Exercise: screening films with (11-20) faces that contain germanium for a target electron affinity

There are 14 candidates, all of them films with (11-20) faces that contain germanium. We want one with an electron affinity of 2.8 eV, accurate to 0.1 eV. The calculations use HSE06, run in VASP 6.6.1. All crystal structures had been optimized with PBE before the calculations. The table lists the band gap of each candidate. These values come from earlier calculations.

| candidate | crystal structure | film | band gap (eV) |
|---|---|---|---|
| NaGeN(11-20) | P6_3mc | 9.3 Å | 1.611 |
| GeTe(11-20) | R3m | 8.4 Å | 1.152 |
| ZnGeN2(11-20) | R3m | 8.1 Å | 1.262 |
| MgGeN2(11-20) | P3m1 | 9.7 Å | 1.905 |
| SiGeSn2(11-20) | R3m | 8.7 Å, H-capped | 1.515 |
| SiGe(11-20) | wurtzite | 11.9 Å, H-capped | 1.814 |
| Si2GeSn(11-20) | P3m1 | 8.2 Å, H-capped | 2.033 |
| CdGe2Te3(11-20) | – | 13 Å, Cd at the surface | 0.940 |
| SiGe5(11-20) | P3m1 | 8.1 Å, H-capped | 1.702 |
| SiGeSn3C3(11-20) | R3m | 3.6 Å | 0.477 |
| SiGe3(11-20) | P3m1 | 8.0 Å, H-capped | 2.056 |
| GeSn2Te2Se(11-20) | P3m1 | 4.3 Å | 1.389 |
| Ge(11-20) | P6_3/mmc | 6.1 Å, H-capped | 2.597 |
| Ge2PbTe3(11-20) | – | 13 Å, Pb at the surface | 0.862 |

We can use a trend found in earlier results for films with (11-20) faces that contain germanium. In these crystals, the electron affinity is mostly smaller where the band gap is larger. That guides our choice.

Step 1: calculate CdGe2Te3(11-20). The result is 4.1 eV.

That value is too high. A larger band gap should help, so we try MgGeN2(11-20) (1.905 eV). The result is 3.7 eV.

This is too high. So we choose a crystal with a larger band gap: Ge(11-20), with 2.597 eV. It gives 2.8 eV.

The value matches the target within the tolerance. This crystal is the one sought, found after three runs.